Our goal is to find, among 10 crystals that contain lead, a crystal with a maximum zone-centre phonon frequency without LO shift of 704 cm⁻¹, to within 20 cm⁻¹. The maximum zone-centre phonon frequency without LO shift is calculated with SevenNet-l3i5 in SevenNet, one candidate at a time.

The table below gives the mean atomic mass of each candidate, which we know in advance.

```
candidate   structure  mean atomic mass (u)
Nb2Pb4O9        P-3m1                 77.24
Si2Ge3Pb        I-4m2                 80.21
SrTi2PbO6       Fm-3m                 48.65
HfSnPb2O6         R3m                 80.76
Pb4SeS3          C2/m                125.49
Ti2SnPbSe6     P4/mmm                 89.55
Hf2Pb2N3F3       Pmmm                 87.04
Ba2SnPbSe6     P4/mmm                107.44
TiSnPb2O6        Amm2                 67.70
Ge2Pb5C3         P3m1                121.73
```

For crystals that contain lead, earlier results suggest that a higher mean atomic mass mostly goes with a lower maximum zone-centre phonon frequency without LO shift. That tells us which candidate to try.

Our first choice is HfSnPb2O6, and we get 749 cm⁻¹. The result exceeds the target, so a higher mean atomic mass is needed. Ti2SnPbSe6 has 89.55 u and gives 241 cm⁻¹. This is below the target. The next crystal is Hf2Pb2N3F3, whose mean atomic mass of 87.04 u is lower. It gives 700 cm⁻¹. This is the crystal we were looking for, so the search ends here.